In this exercise we look among 12 crystals of space group I4/mmm that contain silver for one with a density of states near the Fermi level of 0.440 states/eV per atom, within 0.010 states/eV per atom. The density of states near the Fermi level is calculated for one candidate at a time with PBE in GPAW. From earlier calculations we know the volume per atom of each candidate, and these values are collected in the table that follows.

```
candidate  volume per atom (Å³)
YAg2                      21.65
SrAg2As2                  22.78
Ag2HgO2                   16.65
YAg2P2                    18.78
YAg2B2C                   13.85
Ga2AgS4                   22.51
ZnAg2                     16.70
Al3Ag                     17.01
Ag2PdH4                   10.87
Al2AgS4                   21.93
Cs2AgF4                   21.81
In2AgS4                   23.55
```

The choice of candidates is guided by earlier results for crystals of space group I4/mmm that contain silver, in which a larger volume per atom mostly comes with a higher density of states near the Fermi level.

1. The calculation for YAg2B2C, our first candidate, yields 0.260 states/eV per atom.
2. Since we are below the target, the next candidate should have a larger volume per atom. We choose YAg2P2, whose volume per atom is 18.78 Å³, and get 0.407 states/eV per atom.
3. Because the value is below the target, we look for a larger volume per atom and take YAg2 (21.65 Å³). Its result is 0.425 states/eV per atom.
4. That falls short of the target, so we move to Al2AgS4, which has a larger volume per atom of 21.93 Å³. The calculation gives 0.549 states/eV per atom.
5. Because the value is above the target, we look for a smaller volume per atom and take Cs2AgF4 (21.81 Å³). Its result is 0.476 states/eV per atom.

No untried candidate has a volume per atom between 21.65 Å³ and 21.81 Å³, which is the range that the results so far and the guiding rule point to for the crystal we are after. The search for a crystal meeting the target of 0.440 states/eV per atom therefore finishes after five runs without a match, and the best result remains that of YAg2, at 0.425 states/eV per atom.